Mean nearest-neighbour distance of TiSi (Cmmm) as a function of strain along [001] under uniaxial stress

Calculations with PBE in ABINIT are used to find the strain along [001] under uniaxial stress that brings the mean nearest-neighbour distance of TiSi (Cmmm) to 2.6490 Å within 0.0010 Å. Calculations are available only at the following settings: -0.8, 0, +0.8 and +1.6 %.

An initial run is made at 0 % and gives 2.6331 Å.

The value so far is too low. Since stretching a crystal usually moves its atoms apart, the next run uses +0.8 %, which gives 2.6409 Å.

A linear estimate from the last two runs places the target near +1.63 %. The run is therefore made at +1.6 %, the closest available setting, and gives 2.6487 Å.

This meets the tolerance, and the search is complete after three runs.